Goal: one of 9 crystals of space group P-31m with a Young's modulus of 31.67 GPa, within 0.70 GPa. Candidates are calculated singly with rVV10 in the unnamed plane-wave code. I list below the known formation energy of the candidates, as obtained in earlier calculations.

\begin{tabular}{lr}
\hline
candidate & formation energy (eV/atom) \\
\hline
InGeTe3 & -0.16 \\
ScSiTe3 & -0.64 \\
ScSiS3 & -1.35 \\
AlGeTe3 & -0.21 \\
GeBiTe3 & -0.14 \\
HfTi2Se6 & -1.14 \\
AlSnTe3 & -0.19 \\
GaGeTe3 & -0.09 \\
ScSiSe3 & -1.02 \\
\hline
\end{tabular}

For crystals of space group P-31m, earlier results link a higher formation energy to a lower value of Young's modulus in most cases. I pick candidates with this in mind.

1. I start with ScSiTe3, which gives 41.68 GPa.
2. That is too high, so I take a crystal with a higher formation energy next: InGeTe3, whose formation energy is -0.16 eV/atom. It gives 33.96 GPa.
3. The result is above the target. Next is GaGeTe3, with a higher formation energy of -0.09 eV/atom, which gives 31.47 GPa.

This is the crystal I was looking for, so the search ends here.